### Searching among crystals of two elements for a chosen elastic constant C11

Here we search 14 crystals of two elements for an elastic constant C11 of 86.17 GPa, allowing 8.00 GPa. The calculations use rSCAN in GPAW and treat one candidate at a time.

The table below summarizes the mean nearest-neighbour distance of each candidate, taken from earlier calculations.

| candidate | structure | mean nearest-neighbour distance (Å) |
|---|---|---|
| RbBr | rock salt | 3.46 |
| TlBr | rock salt | 3.33 |
| AlNi | CsCl type | 2.48 |
| CuCl | zinc blende | 2.32 |
| TlI | rock salt | 3.52 |
| InN | rock salt | 2.32 |
| AgCl | zinc blende | 2.59 |
| CuBr | zinc blende | 2.46 |
| InP | zinc blende | 2.55 |
| RbI | rock salt | 3.70 |
| TlCl | rock salt | 3.20 |
| GaP | zinc blende | 2.37 |
| AlSb | zinc blende | 2.67 |
| CuI | zinc blende | 2.62 |

Among crystals of two elements, a larger mean nearest-neighbour distance has mostly gone together with a lower elastic constant C11 in earlier results. This helps us decide which candidate to try next. The calculation for InN comes first and gives 291.93 GPa. The result is above the target. We therefore choose a candidate with a larger mean nearest-neighbour distance, namely RbI at 3.70 Å, and obtain 26.82 GPa. The last two results give a linear estimate. The target should lie at a mean nearest-neighbour distance of about 3.39 Å. Among those left, TlBr is closest at 3.33 Å. It yields 44.88 GPa. From a linear estimate based on the last two runs, the target should lie at a mean nearest-neighbour distance near 2.48 Å. The closest candidate left is AlNi, with 2.48 Å. Its result is 225.54 GPa. A linear estimate gives a mean nearest-neighbour distance of about 3.14 Å. Among the remaining candidates, TlCl comes closest at 3.20 Å. It gives 49.52 GPa. This is too low, so we turn to a crystal with a smaller mean nearest-neighbour distance: AlSb, whose mean nearest-neighbour distance is 2.67 Å. It gives 86.54 GPa. The result lies within the tolerance, which makes this the crystal sought. No further candidates need to be checked.